The biaxial strain in the (001) plane at which Si2Ge3SnN8 (Pm) has a density of 4.66 g/cm³ (tolerance 0.01 g/cm³) is determined from a series of MACE-MPA-0 calculations with MACE. Calculations are available only at 0, +1, +2 and +3 %.

The first run, at 0 %, gives 4.76 g/cm³. The result is too high. The next setting, +2 %, was taken on the side indicated by the fact that stretching a crystal usually lowers its density. It gave 4.65 g/cm³. The deviation from the target 4.66 g/cm³ is within the tolerance, so the search stops here.